Here the search is over 9 crystals of space group Cmmm that contain boron for a net spin moment per atom of 1.271 μB, allowing 0.100 μB. The calculations are done one at a time with PBE+U in VASP. The volume per atom values below come from earlier calculations, one for each candidate.

| candidate | volume per atom (Å³) |
|---|---|
| Eu4LuMo2B7 | 18.0 |
| Gd5Re2B2C5 | 15.3 |
| Gd2Ni2RuB6 | 11.1 |
| GdAlB4 | 10.4 |
| GdGaB4 | 10.8 |
| Gd3Ni11Pd2B2 | 13.6 |
| Gd3Mn4Co7B4 | 12.5 |
| Gd5V2B7 | 16.8 |
| Gd4Ni13B4 | 13.6 |

To choose the next candidate, it helps that for crystals of space group Cmmm that contain boron a larger volume per atom has mostly gone with a larger net spin moment per atom in earlier results.

1. The first candidate, GdAlB4, gives 0.000 μB.
2. That falls short, so the next candidate is Gd4Ni13B4, with a larger volume per atom of 13.6 Å³. Its result is 1.345 μB.

With this result the crystal counts as a match for 1.271 μB, and no further candidates need to be checked.